Calculations with PET-MAD-S 1.6, carried out in UPET, were used to determine the biaxial strain in the (001) plane at which the in-plane stress of Nb5VN3 (Cm) equals -4.653 GPa within 0.400 GPa. Results exist for the settings -1.5, -0.75, +0.75 and +1.5 % only. Intermediate settings were not computed.

The search begins at +1.5 %, where the result is 4.059 GPa. As more stretching needs more tensile stress, and the value obtained so far was too high, the search continued with +0.75 %. The result was 2.054 GPa. A straight line through the last two runs reaches the target at about -1.76 %. The nearest available setting is -1.5 %, which gives -4.422 GPa. The search therefore ends, having required three runs in total.